This search covers 12 crystals of four elements. The goal is a band gap of 1.660 eV within 0.100 eV, and candidates are calculated one after another using PW91 in SIESTA. Before these calculations, all structures had been relaxed with PBE. Each candidate's mean atomic mass is known beforehand and appears in the table below.

| candidate | mean atomic mass (u) |
|---|---|
| Sr2ZrHfO6 (P4/mmm) | 54 |
| Al2GaInN4 (Pm) | 37 |
| AlInCdO4 (R3m) | 45 |
| Al2In3Sb3As2 (Imm2) | 91 |
| Mn6FeIrN2 (Fm-3m) | 61 |
| CaHfAl2O6 (Imm2) | 37 |
| La2AgAu4Pb (R-3m) | 173 |
| AlGa3AsP3 (Amm2) | 50 |
| AlGa2SbP2 (P3m1) | 58 |
| Si3Ge2SnN8 (Cm) | 33 |
| ZnCuSn2O6 (Cm) | 46 |
| Si2Ge3PbN8 (Pm) | 42 |

Among crystals of four elements, a higher mean atomic mass has mostly gone with a smaller band gap in earlier results, and this guides which candidate to try next.

Run 1: Si2Ge3PbN8, giving 1.243 eV. Since the value is too low, the next choice is Si3Ge2SnN8, whose mean atomic mass of 33 u is lower. It yields 1.673 eV. That meets the requirement, and this crystal is the one the search was after. The search took two runs.